Which of 9 crystals of four elements has an effective electron mass of 0.306 mₑ, within 0.030 mₑ? We calculated the effective electron mass one candidate at a time with WC in SIESTA. The minimum direct gap of every candidate is available from earlier calculations and is collected here.

```
candidate   structure  minimum direct gap (eV)
ScCuNF           P3m1                     1.42
Cs2GeSnBr6       P4/m                     0.36
Sr2ZrPbO6      P4/mmm                     1.79
NaAg2SbS4       I-42m                     0.59
ScAlGa2O6        C2/m                     1.66
KNaGeAs2         Ima2                     0.65
Mg2HgTe2Se       P3m1                     0.81
Zr2HfSiO8          Cm                     3.56
SrHfO2F2          R3m                     4.62
```

Earlier results for crystals of four elements show that those with a larger minimum direct gap mostly have a larger effective electron mass, which guides the choice among these candidates.

A first calculation for Zr2HfSiO8 yields an effective electron mass of 0.937 mₑ. The value is above the target, and the next candidate therefore has a smaller minimum direct gap. For Sr2ZrPbO6, with 1.79 eV, the result is 0.293 mₑ. The result falls within the tolerance, so this is the crystal the search was looking for.